For LiNbO3 (R3c), I searched for the pressure that brings the lattice parameter c to 13.610 Å ± 0.020 Å. All runs used PBEsol in Quantum ESPRESSO. Only the settings 0, 4, 8 and 16 GPa are open to me for calculations.

At 0 GPa, the first result was 13.826 Å. The value so far is too high. Since pressure usually shortens the lattice parameters, I moved to 8 GPa, which gave 13.597 Å. The result lies within the tolerance of the target, so no further runs are needed.